At which biaxial strain in the (0001) plane does the volume per atom of Si2GeSn (R3m) come to 24.0 Å³, within 0.1 Å³? Calculations with MACE-MPA-0 in MACE answer this. Runs are available only at the following settings: -3.6, -2.4, -1.2 and 0 %.

The search starts at 0 %, which gives 24.4 Å³.

The value so far is too high. Since stretching a crystal usually gives it more volume, the next setting to try is −2.4 %, and it gives 23.6 Å³.

Drawing a straight line through the last two results puts the target near −1.2 %. The closest setting on offer is −1.2 %, and it gives 24.0 Å³.

This result is close enough to the target of 24.0 Å³, and the search stops after three runs.